For TeO3 (R-3c), the strain along [0001] under uniaxial stress is varied until the maximum zone-centre phonon frequency without LO shift reaches 781 cm⁻¹ within 1 cm⁻¹, with each run calculated by PBEsol in the unnamed code. The choice is limited to 0, +1, +2 and +3 %, because runs were possible only at these settings.

A first run at +2 % results in 775 cm⁻¹. Because the value is too low and one run gives no direction, a second calculation is done at +3 %. The result is 769 cm⁻¹. A linear estimate from the last two runs puts the target at about +1.0 %, so the next run is at +1 %, the nearest setting available. It gives 781 cm⁻¹. The difference from the target is within the tolerance, and the search was complete after three runs.

The table below lists all runs described above, in the order in which they were made.

```
strain (%)	max. phonon at Γ, no LO shift (cm⁻¹)
2	775
3	769
1	781
```